**Which pressure gives W2MoN3 (I4/mmm) the lattice parameter a we want**

We want the pressure at which W2MoN3 (I4/mmm) has a lattice parameter a of 2.8933 Å, give or take 0.0007 Å. I used r2SCAN in the unnamed plane-wave code to find it. The settings available to me are 0, 2, 4 and 6 GPa, and nothing in between.

I started at 0 GPa. That gives 2.8974 Å. The current value is too high. The relevant fact here is that pressure usually shortens the lattice parameters. Following it, the next setting is 4 GPa. That run gives 2.8886 Å. Drawing a straight line through the last two points puts the target near 1.9 GPa. The nearest setting I can use is 2 GPa. It gives 2.8929 Å. That is within the tolerance, so the search stops here.